Among 8 crystals of the Cu3Au type, one is wanted with a transverse speed of sound of 0.99 km/s, give or take 0.08 km/s. The transverse speed of sound comes from PW91 calculations in GPAW, run for one candidate at a time. Each candidate's mean atomic mass is already available, as listed here.

| candidate | mean atomic mass (u) |
|---|---|
| Al3Rh | 46 |
| YPt3 | 169 |
| ScAl3 | 31 |
| LuAl3 | 64 |
| PtMo3 | 121 |
| LiAl3 | 22 |
| YPb3 | 178 |
| NiMo3 | 87 |

In earlier results for crystals of the Cu3Au type, the ones with a higher mean atomic mass mostly had a lower transverse speed of sound. This serves as a guide for the search.

Starting with NiMo3, the calculation gives 2.82 km/s. To bring the value down, a crystal with a higher mean atomic mass is needed. YPb3, with a mean atomic mass of 178 u, gives 0.96 km/s. The result falls within the tolerance, so this crystal is the answer and no more candidates need checking.